Searching crystals that contain copper for a chosen longitudinal speed of sound

Here the question is which of 10 crystals that contain copper reaches a longitudinal speed of sound of 4.74 km/s, within 0.05 km/s. We answer it by calculating one candidate after another with PET-OMAD-S in UPET. Earlier calculations supply the volume per atom for all candidates, and the table below lists them.

<table>
<tr><th>candidate</th><th>structure</th><th>volume per atom (Å³)</th></tr>
<tr><td>InCuAu2Bi</td><td>P3m1</td><td>20.432</td></tr>
<tr><td>InCuAgPd</td><td>P3m1</td><td>16.162</td></tr>
<tr><td>Cu2AgSn</td><td>Pm</td><td>15.340</td></tr>
<tr><td>CuAg2PS4</td><td>I-4</td><td>19.243</td></tr>
<tr><td>Cu2ICl</td><td>P-4m2</td><td>22.277</td></tr>
<tr><td>In2CuAgTe4</td><td>I-4</td><td>31.417</td></tr>
<tr><td>AlCuIr</td><td>half-Heusler</td><td>14.875</td></tr>
<tr><td>YCu5</td><td>P6/mmm</td><td>14.286</td></tr>
<tr><td>Cu2BiSbS4</td><td>Pmn2_1</td><td>20.565</td></tr>
<tr><td>AlCuAg</td><td>C2/m</td><td>14.337</td></tr>
</table>

For crystals that contain copper, earlier results link a larger volume per atom to a lower longitudinal speed of sound in most cases, and the search relies on this link.

For the first candidate, Cu2AgSn, the calculation gives 3.95 km/s.

To raise the result, the next candidate is YCu5, whose volume per atom of 14.286 Å³ is smaller. It gives 4.70 km/s.

This meets the target of 4.74 km/s, so this crystal is the one sought.